### The thickness of a film with (010) faces at which FeCoB2 (Amm2) reaches the net spin moment per atom I was after

For FeCoB2 (Amm2), I searched for the thickness of a film with (010) faces that sets its net spin moment per atom to 0.444 μB, within 0.007 μB, using PBE in VASP 6.6.1. I could only run the calculations at 4.3, 5.7, 7.2 and 8.6 Å, so the answer has to come from those settings.

At 7.2 Å, the result is 0.408 μB. The result is too low, and I do not yet know which way to turn. At 4.3 Å, I get 0.535 μB. The target falls somewhere between 4.3 Å and 7.2 Å. At 5.7 Å, between the two, I get 0.446 μB. That result lies within the tolerance, so three runs were all it took.

The following table collects each of the runs mentioned so far, from first to last.

```
thickness (Å),net moment per atom (μB)
7.2,0.408
4.3,0.535
5.7,0.446
```